Using SevenNet-0 in SevenNet 0.13.0, we searched for the pressure giving a lattice parameter c of 8.14 Å for ZnCd4HgS6 (Cm), to within 0.01 Å. Only the settings 0, 1, 2, 3 and 4 GPa were accessible to the calculations.

A first run at 0 GPa gave 8.31 Å. 1 GPa came next and gave 8.26 Å. It was chosen because the value had been too high and pressure usually shortens the lattice parameters. A linear estimate from the last two runs put the target near 3.4 GPa, so we ran at 3 GPa, the closest setting available. It gave 8.17 Å. From a straight line through the last two points, the target lay at about 3.7 GPa. The run at 4 GPa, the nearest setting, gave 8.14 Å. This met the target of 8.14 Å within the tolerance after four runs in total.